### Searching crystals that contain barium for a target formation energy

Here we go through 13 crystals that contain barium, calculating the formation energy of one at a time with MACE-MPA-0 in MACE, until one reaches -2.836 eV/atom within 0.090 eV/atom. Here are the volumes per atom of the candidates, from calculations done before.

```
candidate   structure  volume per atom (Å³)
BaNi2AsP         I4mm                 19.29
Ba4Bi3          I-43d                 45.97
Ba3CdO4         Pm-3m                 20.06
BaPdS3       P6_3/mmc                 23.02
Ba3TiSn2O9     P4/mmm                 14.11
BaCaZrNbO6       Amm2                 14.40
Ba2NbBiO6        Amm2                 17.29
BaCu2B2O6      I4/mcm                 14.82
BaO2           I4/mmm                 17.41
BaMgSO            R3m                 20.34
Ba3FeN3        P6_3/m                 23.15
BaCaNb2O6        P4mm                 13.85
BaCaTi2O6         R3m                 12.73
```

The choice is guided by a trend seen in earlier results for crystals that contain barium: a larger volume per atom mostly means a higher formation energy. The first candidate is BaO2, and its formation energy comes out as -2.036 eV/atom. The result is above the target. Next is BaCaTi2O6, with a smaller volume per atom of 12.73 Å³, which gives -3.220 eV/atom. Linear estimation from the last two results points to a volume per atom of about 14.25 Å³. Next is Ba3TiSn2O9, closest at 14.11 Å³, giving -2.615 eV/atom. This is too high, so we go to a crystal with a smaller volume per atom: BaCaNb2O6, whose volume per atom is 13.85 Å³. It gives -2.868 eV/atom. This crystal is the one we were looking for.